The task is to find the strain along [001] under uniaxial stress that puts the density of SiO2 (P4_12_12) at 2.24 g/cm³, with a tolerance of 0.01 g/cm³. We calculate with r2SCAN, using the unnamed code. The available settings are 0, +1, +2 and +3 %. There are no runs at any other setting.

The first run is at 0 % and gives 2.32 g/cm³.

The value so far is too high. Since stretching a crystal usually lowers its density, the next setting to try is +1 %, on the side that this points to. It gives 2.29 g/cm³.

On a straight line through the last two results, the target sits at about +2.7 %. At +3 %, the nearest setting, we get 2.23 g/cm³.

Inside the tolerance. The search finishes after three runs.